**Setting the mean nearest-neighbour distance of AlTlH4 (I4/mcm) by means of biaxial strain in the (001) plane**

The task is to find the biaxial strain in the (001) plane at which the mean nearest-neighbour distance of AlTlH4 (I4/mcm) reaches 1.9214 Å, within 0.0008 Å. Calculations with PBE in VASP answer this. Calculations are available only at 0, +1.5, +3 and +4.5 %.

The search starts at 0 %. The result is 1.9122 Å. A result that is too low calls for a change of setting. The change is chosen because stretching a crystal usually moves its atoms apart. +3 % is taken next. It yields 1.9216 Å.

The result matches the target of 1.9214 Å within the tolerance. No further run is needed. The runs interpolate to about +2.94 % for a value of exactly 1.9214 Å.